At which pressure does Ti2SnPbO6 (P4/mmm) attain a mean nearest-neighbour distance of 2.1116 Å, within 0.0010 Å? The question was addressed by a series of r2SCAN calculations in VASP. Calculations are available only at 0, 1.5, 3, 4.5 and 6 GPa.

The search was started at 0 GPa, where a value of 2.1245 Å was obtained. As the result is too high and pressure usually brings the atoms closer together, the search was moved accordingly. With 3 GPa, 2.1138 Å was obtained.

Since the target was approached but not reached, the setting was taken further to 4.5 GPa, where 2.1088 Å was obtained. No setting meets the target. The target of 2.1116 Å lies between the results for the neighbouring settings 3 GPa and 4.5 GPa, but neither is within the tolerance. The closest result, 2.1138 Å, was obtained with 3 GPa. Linear interpolation between the two results reaches the target at about 3.7 GPa.